Using Quantum ESPRESSO with AM05, we search for the strain along the line at right angles to a shortest lattice vector under uniaxial stress at which the mean nearest-neighbour distance of C (single layer) equals 1.4310 Å within 0.0006 Å. The set of available settings is limited to 0, +1, +2 and +4 %.

A first run at 0 % yields 1.4199 Å.

The current value is too low, and stretching a crystal usually moves its atoms apart. This points towards +2 %, where the result is 1.4259 Å.

A straight line through the last two runs reaches the target at about +3.7 %. The nearest available setting is +4 %, which gives 1.4314 Å.

This result is close enough to the target, so no further runs are needed.